We determine the biaxial strain in the (0001) plane for which the mean nearest-neighbour distance of Mg2ZnO3 (P-6m2) comes to 2.024 Å, within 0.002 Å, by a sequence of calculations with rigid-ion Morse in LAMMPS. At settings other than -1, -0.5, 0, +0.5 and +1 %, no runs could be done.

The first run, at −1 %, gives 1.994 Å. It is known that stretching a crystal usually moves its atoms apart. With the current value too low, the search therefore moves to 0 %, where the result is 2.014 Å.

A straight line through the last two runs reaches the target at about +0.50 %. The nearest available setting is +0.5 %, which gives 2.024 Å. Since this value satisfies the tolerance, the search terminates after three runs.